The target is a band gap of 5.493 eV for Si3GeO8 (C2/m), with an accepted deviation of 0.010 eV. The required biaxial strain in the (010) plane is found from a series of HSE06 calculations in VASP. Prior to these calculations, all structures were relaxed with PBE. The available settings are limited to 0, +0.75, +1.5 and +2.25 %, and no runs are possible at other values.

Starting at +2.25 %, the first result is 5.347 eV. The first run was made at the extreme setting of the range, and the value obtained there was too low. Only settings on one side remain, so +0.75 % is run next. It gives 5.494 eV. This result is accepted as within the tolerance, and the search is concluded.